This search finds the share of Se replaced by S for which AlAgSe2 (I-42d) reaches a density of 4.70 g/cm³, with a tolerance of 0.05 g/cm³. Runs use PBEsol in GPAW. The answer must come from runs at 0, 25, 50, 75 and 100 %, since these are the only settings that can be computed.

Run 1 is at 50 %: 4.58 g/cm³.

This is too low, and one run does not show which direction raises it. A second run at 100 % gives 3.98 g/cm³.

Moving to the other side, a run at 25 % yields 4.84 g/cm³.

Look at 25 % and 50 %. No other setting lies between them. The target of 4.70 g/cm³ falls between their results. But both results miss the tolerance. So the search ends with 50 % as the closest, at 4.58 g/cm³. Drawing a straight line between the two results gives about 38 %.